### A search over the biaxial strain in the (001) plane for a target mean nearest-neighbour distance of PbTiO3 (P4mm)

Calculations with PBEsol+U in Quantum ESPRESSO are used to find a biaxial strain in the (001) plane for PbTiO3 (P4mm). At that setting, the mean nearest-neighbour distance should equal 2.040 Å within 0.001 Å. Calculations are available only at the following settings: 0, +0.8, +1.6 and +2.4 %.

The search starts at +0.8 %, which gives 2.033 Å. So far the result is too low. It is known that stretching a crystal usually moves its atoms apart. The search therefore moves to +1.6 %. The value there is 2.040 Å. The target of 2.040 Å is thus met. The search required two runs.